### The density of ScGaInN3 (Imm2) as a function of biaxial strain in the (001) plane

At what biaxial strain in the (001) plane would the density of ScGaInN3 (Imm2) reach 5.537 g/cm³, within 0.010 g/cm³? Calculations with PBEsol in VASP were used to find out. Only a fixed set of settings was available for the simulations: -2.4, -1.2, 0, +1.2 and +2.4 %.

The first run, at 0 %, gave 5.510 g/cm³. The value so far was too low. Since stretching a crystal usually lowers its density, the next run used −2.4 %, which gave 5.615 g/cm³. Since −2.4 % and 0 % bracketed the target, −1.2 % was tried next and gave 5.559 g/cm³. No setting hit the mark. The neighbours −1.2 % and 0 % bracketed 5.537 g/cm³, yet both missed by more than the tolerance allowed. Of the two, −1.2 % came closest, with 5.559 g/cm³, and a straight line through both results crossed the target near −0.7 %.